### Finding a given electron affinity within films that contain lead

The aim is to find, among 11 films that contain lead, one with an electron affinity of 3.99 eV, within 0.06 eV. Candidates are calculated one by one with LDA in SIESTA 5.4.2. Structures come from a prior relaxation with PBEsol.

From earlier calculations, the candidates have the following band gaps:

| candidate | crystal structure | film | band gap (eV) |
|---|---|---|---|
| Pb5Te2S3(11-20) | R-3m | 8.6 Å | 1.013 |
| WPbS4(001) | I4_1/a | 11.6 Å | 0.787 |
| HfPbO3(001) | Pnma | 11.6 Å | 2.063 |
| CsPbBr3(010) | Pnma | 9.1 Å | 3.108 |
| SnPbSeS(11-20) | R3m | 8.4 Å | 0.877 |
| Sn4PbSe5(100) | I4/mmm | 8.5 Å | 0.687 |
| CdPb2SeS2(10-10) | P-3m1 | 14.2 Å | 0.783 |
| Pb5SeS4(010) | Immm | 8.9 Å | 0.799 |
| Ba2PbO4(001) | I4/mmm | 19.9 Å | 1.334 |
| Pb2SeS(110) | P4/mmm | 6.0 Å | 1.291 |
| PbTe(001) | rock salt | 9.6 Å | 0.780 |

For films that contain lead, earlier results show band gap and electron affinity mostly moving in opposite directions. A larger band gap therefore points to a smaller electron affinity. The first run, on Ba2PbO4(001), yields 2.48 eV. Since the result lies below the target, Sn4PbSe5(100) comes next, with a smaller band gap of 0.687 eV. Its value is 4.03 eV. That matches the target of 3.99 eV, so this is the crystal sought. The search ends after two runs.